Target: a formation energy of -0.531 eV/atom within 0.100 eV/atom, among 11 crystals that contain tantalum. Each candidate was calculated individually with r2SCAN using VASP 6.6.1. The table below lists the mean nearest-neighbour distance of each candidate as known from earlier calculations.

| candidate | structure | mean nearest-neighbour distance (Å) |
|---|---|---|
| TaVN2 | Amm2 | 2.1115 |
| Ta2CuAgS6 | Cmmm | 2.4624 |
| Ba2LaTaO6 | C2/m | 2.1816 |
| Ta4VC5 | C2/m | 2.1638 |
| TaWSiC | Pmm2 | 2.3110 |
| Sc3TaO7 | C222_1 | 2.0219 |
| TaCrMo2P4 | Pmm2 | 2.4245 |
| Ta3WC4 | Pmmm | 2.2151 |
| Zr2Ta3C5 | I4/mmm | 2.2304 |
| Ta5NbSb2 | P-4m2 | 2.7132 |
| Ta7Nb | Im-3m | 2.8677 |

Earlier results for crystals that contain tantalum show that those with a larger mean nearest-neighbour distance mostly have a higher formation energy. This trend guided the choice of candidates. Starting with TaWSiC, the formation energy comes out as -0.029 eV/atom. This is above the target, so a crystal with a smaller mean nearest-neighbour distance was chosen next: Ta3WC4, whose mean nearest-neighbour distance is 2.2151 Å. It gives -0.480 eV/atom. The result matches the target of -0.531 eV/atom within the tolerance, so this is the crystal sought.